The aim is to find the biaxial strain in the (0001) plane at which Y3Sc2InN6 (P3m1) has a minimum direct gap of 1.078 eV, to within 0.007 eV. The runs use PBE in GPAW. The choice is limited to -1, -0.5, 0, +0.5 and +1 %. Settings in between can't be run.

The first run, at -0.5 %, gives 1.029 eV. That falls short of the target. A second run at -1 % should show the direction, and it gives 0.992 eV.

Going by a straight line through the last two results, the target should be near +0.16 %. At 0 %, the nearest setting, we get 1.064 eV. That step went the right way but not far enough, so the next run is further on, at +0.5 %. It gives 1.099 eV. This search comes up empty. The results for 0 % and +0.5 %, which are next to each other, bracket 1.078 eV, but neither is within the tolerance. 0 % gets closest, at 1.064 eV. A straight line between them crosses the target at roughly +0.20 %.